## Searching among crystals of space group P31m that contain sulfur for a prescribed transverse speed of sound

Which of 10 crystals of space group P31m that contain sulfur has a transverse speed of sound of 1.44 km/s, within 0.04 km/s? Calculations with PET-OMAD-S in UPET answer this, one candidate at a time.

Previous calculations have already established the volume per atom of the candidates, and these values are listed here.

```json
[
  {"candidate": "Zn2CdHg3Se3S3", "volume per atom (Å³)": 24.67},
  {"candidate": "Zn6TeS5", "volume per atom (Å³)": 20.50},
  {"candidate": "Al2GaAg3S6", "volume per atom (Å³)": 18.05},
  {"candidate": "Cd3Hg3TeSe2S3", "volume per atom (Å³)": 27.62},
  {"candidate": "Zn3Hg3TeSe2S3", "volume per atom (Å³)": 24.63},
  {"candidate": "Mg6Te2SeS3", "volume per atom (Å³)": 26.35},
  {"candidate": "Zn6Te5S", "volume per atom (Å³)": 26.35},
  {"candidate": "Cd3Hg3Te2SeS3", "volume per atom (Å³)": 28.58},
  {"candidate": "Cd6Se5S", "volume per atom (Å³)": 27.56},
  {"candidate": "MgZn5Te3S3", "volume per atom (Å³)": 24.14}
]
```

Earlier results for crystals of space group P31m that contain sulfur show that those with a larger volume per atom mostly have a lower transverse speed of sound. This guides the choice among the candidates.

We begin with Al2GaAg3S6, for which the calculation gives 2.52 km/s.

Since the result exceeds the target, we turn to a larger volume per atom and take Mg6Te2SeS3, with 26.35 Å³, which gives 2.01 km/s.

The value is above the target, and the next candidate is therefore Cd3Hg3Te2SeS3, whose volume per atom of 28.58 Å³ is larger. Its result is 1.42 km/s.

This is the crystal that was sought, and the search ends here.